The search looks among 9 crystals that contain tantalum for one with a band gap of 3.26 eV, within 0.10 eV. Each candidate is calculated in turn with G0W0@PBEsol in VASP. All structures were first relaxed with PBE. The values were then calculated on these structures.

The table below gives the known mean atomic mass of every candidate.

```
candidate   structure  mean atomic mass (u)
ScTaO4           Cmmm                  48.3
Li2TaNbO6        P4/m                  38.4
LaTaO4          P-4m2                  64.0
TaTl3Se4        I-43m                 138.7
ScTaPd2Si2        R3m                  82.5
TaAlO4           Cmmm                  45.3
Ba2ScTaO6      P4/mmm                  59.7
Li2TaNbS6          R3                  48.0
ScTaPd2Pb2        R3m                 142.2
```

Earlier results for crystals that contain tantalum show that those with a higher mean atomic mass mostly have a smaller band gap. This trend guided the choice of candidates.

The first calculation, for Li2TaNbS6, gives 1.46 eV.

This lies below the target. A lower mean atomic mass is needed. Li2TaNbO6 has 38.4 u and gives 3.18 eV.

This crystal is the one sought. The search needed two runs in total.